Dependence of the bulk modulus of MgZn4O5 (Cm) on share of Zn replaced by Cd

The question is at which share of Zn replaced by Cd the bulk modulus of MgZn4O5 (Cm) reaches 103.0 GPa, within 2.0 GPa. Calculations with SevenNet-0 in SevenNet answer it. Calculations are available only at 0, 25, 50, 75 and 100 %, so the answer must be chosen from these settings.

The first run, at 100 %, gives 94.7 GPa.
The value from the first run, made at a limiting setting, falls below the target. The search therefore continues on the only side left, where 50 % gives 109.1 GPa.
A linear estimate from the last two results puts the target at about 71 %, so the run is made at 75 %, the closest setting available, and gives 101.8 GPa.
The result is within the tolerance, which ends the search after three runs.